## Fermi velocity of CuRuWMo (Pmm2) as a function of pressure

This section determines, by r2SCAN calculations in VASP 6.6.1, the pressure that brings the Fermi velocity of CuRuWMo (Pmm2) to 4.202 ×10⁵ m/s within 0.006 ×10⁵ m/s. The set of permitted settings is restricted to 0, 2.5, 5, 7.5 and 10 GPa.

The first run, at 5 GPa, gives 4.237 ×10⁵ m/s. Result above target, direction unknown. Second run at 10 GPa: 4.302 ×10⁵ m/s. The linear estimate based on the last two runs is 2.3 GPa. At 2.5 GPa, the nearest setting available, the result is 4.203 ×10⁵ m/s. The result lies within the tolerance, so the search ends here.